# Search over pressure for a set Fermi velocity in CuSn (NiAs type)

The aim is to find the pressure at which the Fermi velocity of CuSn (NiAs type) reaches 11.700 ×10⁵ m/s, to within 0.007 ×10⁵ m/s. Calculations with PBEsol in VASP are used for this. Calculations are restricted to 0, 3, 6 and 9 GPa, with no values in between.

The first run, at 0 GPa, gives 11.597 ×10⁵ m/s. Too low at the first, end-of-range setting. That leaves settings on one side only. The next, 6 GPa, gives 11.701 ×10⁵ m/s. This is within the tolerance, so the search ends.